Search over biaxial strain in the (10-10) plane for the wanted volume per atom of Si3N4 (P31c)

This part of the work searches over biaxial strain in the (10-10) plane for Si3N4 (P31c) until its volume per atom matches 10.331 Å³ to within 0.010 Å³, using PBEsol calculations in Quantum ESPRESSO 7.5. We can carry out the calculations at -1.5, -1, -0.5 and 0 %, and at no other settings.

At 0 %, the starting point, the result is 10.536 Å³. So far the result is too high. Since stretching a crystal usually gives it more volume, we moved to -1 % next, and that gave 10.397 Å³.

Following a straight line through the last two runs, the target should be near -1.47 %. At -1.5 %, the nearest setting available, we get 10.327 Å³. With that inside the tolerance, we can stop. The search used three runs altogether.

Here are all the runs so far, in the order they were made.

| strain (%) | volume per atom (Å³) |
|---|---|
| 0 | 10.536 |
| -1 | 10.397 |
| -1.5 | 10.327 |